Among 15 strontium vacancies, one with a defect formation energy of 1.579 eV, within 0.300 eV, is sought. Calculations use PET-OMat-S in UPET 0.3.1, for one candidate at a time.

The outward shift of the neighbours of each candidate is known from earlier calculations. The values are listed below.

```
candidate   crystal structure                                      defect  mean outward shift of neighbours (Å)
BaSr2P2O8                R-3m                Sr vacancy, cell of 25 atoms                                   0.1
SrPt3P                 P4/nmm                Sr vacancy, cell of 29 atoms                                   0.0
SrMg4Ti                 P-6m2                Sr vacancy, cell of 35 atoms                                  -0.1
SrAl4                  I4/mmm                Sr vacancy, cell of 44 atoms                                   0.0
Sr2TaInO6                C2/m                Sr vacancy, cell of 29 atoms                                   0.3
SrTiO3       cubic perovskite                Sr vacancy, cell of 39 atoms                                   0.1
SrS                 rock salt                Sr vacancy, cell of 31 atoms                                   0.1
SrFe2As2               I4/mmm                Sr vacancy, cell of 24 atoms                                   0.0
SrSnP                  P4/nmm                Sr vacancy, cell of 23 atoms                                   0.0
Sr5CdO6                  Pmmm  Sr vacancy (site 1 of 3), cell of 23 atoms                                   0.2
SrAl2Si2                P-3m1                Sr vacancy, cell of 29 atoms                                   0.0
SrHfNi2Sb2                R3m                Sr vacancy, cell of 23 atoms                                   0.0
Sr2TaAlO6               Fm-3m                Sr vacancy, cell of 39 atoms                                   0.1
SrAlSi                  P-6m2                Sr vacancy, cell of 23 atoms                                   0.0
SrCaCu2O4              I4/mmm                Sr vacancy, cell of 31 atoms                                   0.1
```

Among strontium vacancies, earlier results link a larger outward shift of the neighbours to a higher defect formation energy in most cases. This guides the search.

The Sr vacancy in Sr5CdO6 is calculated first. It gives 7.704 eV. This is too high. So a crystal with a smaller outward shift of the neighbours is next: the Sr vacancy in SrPt3P, with an outward shift of the neighbours of 0.0 Å. It gives 3.710 eV. The last two results suggest, on a straight line, an outward shift of the neighbours of about -0.1 Å. So the Sr vacancy in SrMg4Ti comes next, with -0.1 Å. It gives 1.710 eV. This is the crystal that was sought.